At which biaxial strain in the (001) plane does the band gap of BP (zinc blende) come to 0.76 eV, within 0.02 eV? Calculations with LDA in VASP 6.6.1 answer this. A separate method, PBE, supplies the relaxed crystal structures used here. Only the settings 0, +0.75, +1.5 and +2.25 % are available for this search.

At 0 %, the first calculation gives 1.20 eV. The first result, from a setting at the end of the range, lies above the target. The remaining settings all lie on one side, and the search picks +0.75 % from them. This run returns 1.06 eV. The last two runs, joined by a straight line, point to about +2.36 %. The search takes +2.25 %, the nearest available, and obtains 0.77 eV. This meets the target of 0.76 eV within the tolerance, so no further run follows.